Adjusting pressure to reach a set minimum direct gap for Na3Sb (P6_3/mmc)

For Na3Sb (P6_3/mmc), the pressure that gives a minimum direct gap of 0.84 eV, within 0.03 eV, is sought here with PBE+D3(BJ) in SIESTA 5.4.2. The accessible settings are limited to 0, 2, 4, 6 and 8 GPa, and no intermediate values can be run.

The first run, at 0 GPa, gives 0.61 eV. With the first run at the end of the available range and its result too low, all remaining candidates lie on one side. 2 GPa is tried next and gives 0.84 eV. This meets the target of 0.84 eV within the tolerance, and no further runs are needed after two runs.